### Choice of biaxial strain in the (010) plane for a target band gap in TaNbO5 (Pmc2_1)

For TaNbO5 (Pmc2_1), the band gap is to be brought to 2.63 eV, within 0.01 eV, by choice of biaxial strain in the (010) plane. Each run is a calculation with PBEsol in Quantum ESPRESSO. Admissible settings: -1.2, 0, +1.2 and +2.4 %. No intermediate values can be computed.

A first calculation at +1.2 % returns 2.68 eV. The value is too high, and the direction is not yet known. A second run at -1.2 % gives 2.79 eV. A line through the last two points meets the target at about +2.3 %. The run at +2.4 %, the nearest setting, yields 2.64 eV. This meets the target 2.63 eV within the tolerance. The search ends, having taken three runs.